The question for this part of the work was at what pressure the volume per atom of Mg2ZnCdO4 (P4/mmm) comes to 10.938 Å³, within 0.040 Å³. We answered it with PBE calculations in CP2K. The set of settings we were able to run comprises 0, 3, 6 and 12 GPa and nothing else.

At 6 GPa, the first calculation returned 10.756 Å³. Since pressure lowers the volume per atom, and the value found so far was too low, the search shifted to 0 GPa, where the result was 11.182 Å³. Following a straight line through the previous two results, we expected to meet the target at about 3.4 GPa. The closest available setting, 3 GPa, gave 10.958 Å³. The result matches the target of 10.938 Å³ within the tolerance, and with three runs made the search was finished.